Goal: a density of 12.854 g/cm³ for Pt4SiGe3 (Pm), within 0.020 g/cm³, by choice of biaxial strain in the (100) plane. The runs are done with r2SCAN in VASP. The choice of settings is limited to 0, +1, +2 and +3 %.

Starting at 0 % gives 13.224 g/cm³. It is known that stretching a crystal usually lowers its density. The value so far is too high, so the next run uses +1 %, with a result of 13.099 g/cm³. The last two runs define a line that meets the target near +3.0 %. Running at +3 %, the nearest setting, gives 12.844 g/cm³. This meets the target of 12.854 g/cm³ within the tolerance, and the search stops.